**Searching crystals that contain gadolinium for a chosen volume per atom**

The task is to find which of 10 crystals that contain gadolinium has a volume per atom of 17.37 Å³, to within 0.30 Å³. Calculations with PBE+U in VASP 6.6.1 give the volume per atom of one candidate at a time.

For every candidate, the mean atomic mass is available beforehand and appears in the table below.

| candidate | mean atomic mass (u) |
|---|---|
| GdAuAs (Pnma) | 143 |
| Gd2Pd2Ge (Fdd2) | 120 |
| Gd2Al3Ni (P6_3/mmc) | 76 |
| Gd6Al16Ir7 (Fm-3m) | 94 |
| GdGa4Co (Cmcm) | 83 |
| GdCr10Ga3C (Fmm2) | 60 |
| La2Gd2Ni3O10 (I4/mmm) | 55 |
| Gd2Al7Ga3 (P6_322) | 59 |
| GdGa2Fe4 (Pnnm) | 74 |
| GdCoSn (Pnma) | 112 |

For crystals that contain gadolinium, earlier results link a higher mean atomic mass to a larger volume per atom in most cases, and the search relies on this link. The first candidate is GdGa2Fe4, and its volume per atom is 15.16 Å³. Since the value is too low, the search moves to Gd6Al16Ir7, whose mean atomic mass is higher at 94 u. Its result is 17.62 Å³. This matches the target of 17.37 Å³, and the search stops after two runs.